Finding the biaxial strain in the (001) plane that gives Co5Si3Ge2 (P4/mmm) a target volume per atom

The question is which biaxial strain in the (001) plane gives Co5Si3Ge2 (P4/mmm) a volume per atom of 11.46 Å³, within 0.01 Å³. Runs at several settings with PBE in VASP answer it. For reference, the available settings are -0.5, 0, +0.5 and +1 %, and no others.

The search starts at 0 %, with a result of 11.51 Å³. It is known that stretching a crystal usually gives it more volume. With the current value too high, the next setting to try is −0.5 %, which yields 11.46 Å³. This lies within the tolerance, so the search ends after two runs.